Pressure as a handle on the volume per atom of Ag2I3 (R-3c)

At which pressure does the volume per atom of Ag2I3 (R-3c) come to 29.598 Å³, within 0.200 Å³? Calculations with PET-MAD-S 1.6 in UPET 0.3.1 answer this. Keep in mind that calculations are possible at 0, 1.5, 3 and 4.5 GPa only.

Starting at 0 GPa, the result is 32.327 Å³. So far the result is too high, and it is known that pressure lowers the volume per atom. The search therefore continues with 3 GPa and obtains 29.558 Å³. The target of 29.598 Å³ is now met within the tolerance, and the search is complete.